To identify a crystal with a maximum zone-centre phonon frequency without LO shift of 611 cm⁻¹ (tolerance 30 cm⁻¹) among 14 crystals of four elements, candidates were calculated sequentially with PET-MAD-S 1.6 in UPET.

Values of bulk modulus for each candidate, from earlier calculations, are listed below.

```json
[
  {"candidate": "Al6GaAs6N (Cm)", "bulk modulus (GPa)": 75.9},
  {"candidate": "AlB4As2P3 (R3m)", "bulk modulus (GPa)": 121.9},
  {"candidate": "Ti2VSiC2 (P6_3mc)", "bulk modulus (GPa)": 183.5},
  {"candidate": "CuAgSnSe3 (Cm)", "bulk modulus (GPa)": 52.9},
  {"candidate": "Zn2CdHg2S5 (Imm2)", "bulk modulus (GPa)": 62.1},
  {"candidate": "Zn3CdHgSe5 (Imm2)", "bulk modulus (GPa)": 55.0},
  {"candidate": "TiTaSi3Ge (C2)", "bulk modulus (GPa)": 147.3},
  {"candidate": "ZnGaAuSe3 (Cm)", "bulk modulus (GPa)": 52.9},
  {"candidate": "Ca3MgC4N8 (R-3m)", "bulk modulus (GPa)": 71.2},
  {"candidate": "BaW2PbO8 (I-4)", "bulk modulus (GPa)": 67.8},
  {"candidate": "Zr3Ti3C2N4 (Cm)", "bulk modulus (GPa)": 232.9},
  {"candidate": "GaIn2BiSb2 (Cm)", "bulk modulus (GPa)": 40.3},
  {"candidate": "NaBiTeSe (R3m)", "bulk modulus (GPa)": 32.3},
  {"candidate": "Ti2NbMoC4 (P2/m)", "bulk modulus (GPa)": 250.1}
]
```

For crystals of four elements, earlier results indicate that a higher bulk modulus mostly goes with a higher maximum zone-centre phonon frequency without LO shift. The next candidate is chosen on this basis.

1. AlB4As2P3 is calculated first and gives 746 cm⁻¹.
2. Too high. Moving to a lower bulk modulus, the next run is Al6GaAs6N (bulk modulus 75.9 GPa), with a result of 626 cm⁻¹.

This is the required crystal. The search is complete after two runs.